The aim is to find the thickness of a film with (110) faces at which InN (zinc blende) has an electron affinity of 4.589 eV, to within 0.020 eV. Each trial setting is calculated with PBE using VASP 6.6.1. The atomic positions and cell shapes had already been relaxed with PBEsol, not with the method used for these calculations. Runs are available at 3.5, 5.3, 7.1 and 8.8 Å and at no other settings.

We begin at 3.5 Å and obtain 4.245 eV. With the starting setting at the edge of what is available and its result below the target, the search can only proceed in one direction. It moves to 5.3 Å, where the calculation returns 4.509 eV. Since the last step helped but did not go far enough, we move on in the same direction to 8.8 Å. The result is 4.707 eV. Between 5.3 Å and 8.8 Å the result crosses the target, so the next run is at 7.1 Å. It gives 4.602 eV. So 7.1 Å is the setting we were looking for. It gives 4.602 eV, close enough to 4.589 eV.